### Matching a target density within crystals that contain cobalt

This brief looks among 11 crystals that contain cobalt for one with a density of 10.40 g/cm³, with a tolerance of 0.20 g/cm³. Runs use PBE in VASP, one candidate at a time. Below, I list the known mean atomic mass of every candidate.

\begin{tabular}{lrr}
\hline
candidate & structure & mean atomic mass (u) \\
\hline
CoCu3 & Cu3Au type & 62.39 \\
TiTaCo2 & P4/mmm & 86.67 \\
MnCoPdPt & Pmmm & 103.84 \\
Al4Co2NiCuRu4 & C2/m & 62.69 \\
Zn4CoCuHg4 & Cmm2 & 118.64 \\
HfCoSi4 & Amm2 & 58.29 \\
CoCu2 & C2/m & 62.01 \\
HfAl2Co3 & P6/mmm & 68.21 \\
Na3CoO3 & I-43m & 25.13 \\
InFeCo2 & Heusler & 72.13 \\
FeCo2SnB & P4/mmm & 60.65 \\
\hline
\end{tabular}

I rely on a trend from earlier results for crystals that contain cobalt: those whose mean atomic mass is higher mostly have a density that is higher.

First, FeCo2SnB: 8.63 g/cm³. That is too low, so I turn to a crystal with a higher mean atomic mass: InFeCo2, at 72.13 u. It gives 8.98 g/cm³. Since the value falls short, I move to a higher mean atomic mass and choose MnCoPdPt (103.84 u). The result is 12.40 g/cm³. The linear estimate from the last two runs is a mean atomic mass near 85.30 u. The closest remaining candidate is TiTaCo2, at 86.67 u. It gives 10.66 g/cm³. The search closes without a hit. Aiming at 10.40 g/cm³, I expected the wanted mean atomic mass to fall between 72.13 u and 86.67 u, following the results so far and the search rule. No candidate left untried falls in that range. My closest result was 10.66 g/cm³, for TiTaCo2.